Using SIESTA with PBE, we go through 12 crystals of space group Imm2, one at a time, to find an effective electron mass of 0.21 mₑ within 0.01 mₑ.

The table below lists the minimum direct gap for every candidate, taken from earlier calculations.

```json
[
  {"candidate": "Zn5TeSe3S", "minimum direct gap (eV)": 1.13},
  {"candidate": "Cd4HgTe5", "minimum direct gap (eV)": 0.35},
  {"candidate": "Mg5TeSe3S", "minimum direct gap (eV)": 2.08},
  {"candidate": "ZnSiO3", "minimum direct gap (eV)": 2.41},
  {"candidate": "Zn4CdO5", "minimum direct gap (eV)": 0.49},
  {"candidate": "Mg2Hg3Te4Se", "minimum direct gap (eV)": 0.49},
  {"candidate": "Y2Sc3In2N7", "minimum direct gap (eV)": 0.97},
  {"candidate": "AlGaInAs3", "minimum direct gap (eV)": 0.40},
  {"candidate": "Al2GaSb2As", "minimum direct gap (eV)": 0.47},
  {"candidate": "BaSrHf2O6", "minimum direct gap (eV)": 3.82},
  {"candidate": "Y2Sc3Ga2N7", "minimum direct gap (eV)": 0.92},
  {"candidate": "LuGaO3", "minimum direct gap (eV)": 2.93}
]
```

In earlier results for crystals of space group Imm2, minimum direct gap and effective electron mass mostly rise together: a larger minimum direct gap tends to mean a larger effective electron mass. The search begins with LuGaO3, which gives 0.30 mₑ. Since the result is above the target, we pick a crystal with a smaller minimum direct gap, namely ZnSiO3 (2.41 eV). It gives 0.31 mₑ. The rule of thumb does not hold for ZnSiO3, whose result moved away from the target. Other factors besides the minimum direct gap matter, so we carry on. With the result above the target, the next choice is Mg5TeSe3S, which has a smaller minimum direct gap of 2.08 eV. Its result is 0.21 mₑ. That meets the target of 0.21 mₑ, and this crystal is the one we were after.